Using PET-MAD-S 1.6 in UPET, we look for the biaxial strain in the (110) plane that brings the volume per atom of V2GaO4 (spinel) to 10.20 Å³, within 0.02 Å³. Any answer must be taken from the settings that can actually be run, which are -2, -1, 0, +1 and +2 %.

At 0 %, the first value obtained is 10.05 Å³.

The current value is too low. It is known that stretching a crystal usually gives it more volume, so +2 % is the sensible next step. The run at +2 % gives 10.21 Å³.

That is close enough to the target of 10.20 Å³, and the search stops after two runs.

An interpolation between the runs puts exactly 10.20 Å³ at roughly +1.87 %.